Which share of S replaced by Te gives Pb2SeS (Cm) the wanted volume per atom

The question is at which share of S replaced by Te the volume per atom of Pb2SeS (Cm) reaches 30.6 Å³, within 0.2 Å³. I answered it with revTPSS calculations in VASP 6.6.1. We can only run the calculations at 0, 33.3, 66.7 and 100 %.

At 100 %, the first run gives 31.9 Å³. With the first run at the limit of the range giving a value that was too high, every remaining setting lies on one side of it. Next in line was 33.3 %, which gave 29.2 Å³. The last two runs give a linear estimate of about 68 %. The next run is at 66.7 %, the nearest setting, and gives 30.7 Å³. That is within the tolerance of the target, so the search ends here.

Here are the runs, in the order in which they were made:

```
share replaced (%),volume per atom (Å³)
100,31.9
33.3,29.2
66.7,30.7
```